Tuning the transverse strain of NiCu3 (I4/mmm) by strain along [100] under uniaxial stress

Exercise: at which strain along [100] under uniaxial stress does the transverse strain of NiCu3 (I4/mmm) reach -0.36 %, within 0.08 %? We answer this with MEAM calculations in LAMMPS. Consider only -2, -1, +1 and +2 %, since runs at any other setting are not possible here.

We begin at +2 % and obtain -0.77 %. With the value too low, the next setting is chosen on the side indicated by the fact that a crystal that is stretched in one direction usually shrinks across it. This is -1 %, and the result is 0.41 %. From the last two runs, a linear estimate gives +1.0 %. The run at the nearest setting, +1 %, yields -0.39 %. The value is accepted. In total, three runs were made.